**Search over the pressure for a specified minimum direct gap in Rb2BrF (P4/mbm)**

For Rb2BrF (P4/mbm), we look for the pressure giving a minimum direct gap of 4.3 eV, accepting results within 0.1 eV. The calculations use PBE in CP2K 2026.2. The permitted settings are fixed at 0, 2, 4 and 8 GPa, and no other values can be requested.

Starting at 2 GPa gives a value of 3.9 eV. Since the value is too low and one run gives no sense of direction, 8 GPa is tried next. The result is 4.7 eV. The last two runs, joined by a straight line, point to about 5.0 GPa. Running at the nearest available setting, 4 GPa, gives 4.2 eV. This meets the target of 4.3 eV within the tolerance, which concludes the search.